**Searching crystals that contain magnesium for a wanted effective electron mass**

I want to find which of 11 crystals that contain magnesium has an effective electron mass of 0.126 mₑ, within 0.020 mₑ. I calculate the effective electron mass for one candidate at a time with PBEsol in VASP.

I collected the band gap of the candidates from earlier calculations:

| candidate | structure | band gap (eV) |
|---|---|---|
| Mg2ScNbO6 | P4/mmm | 1.07 |
| BaLi2MgAsPO8 | P3 | 4.30 |
| Mg5Zn2O7 | Immm | 2.49 |
| Mg3Zn4CdO8 | P3m1 | 1.27 |
| MgAlGa3CdS8 | R3m | 1.45 |
| Mg2HgSe2S | I-4m2 | 1.02 |
| MgGeAsP | I2_12_12_1 | 1.16 |
| MgZnCd2Se4 | Cm | 0.99 |
| CaYbMg4Bi4 | C2/m | 0.49 |
| Mg3SeS2 | P31m | 3.00 |
| MgZnPbSe3 | P3m1 | 1.07 |

Among crystals that contain magnesium, a larger band gap has mostly gone with a larger effective electron mass in earlier results, so I let that guide the choice. Candidate 1 is MgZnCd2Se4. Result: 0.099 mₑ. That falls short, so I went to a larger band gap with MgGeAsP (1.16 eV): 0.160 mₑ. Too high. I moved to Mg2HgSe2S, whose band gap is smaller (1.02 eV), and got 0.127 mₑ. Close enough to 0.126 mₑ. This is the one.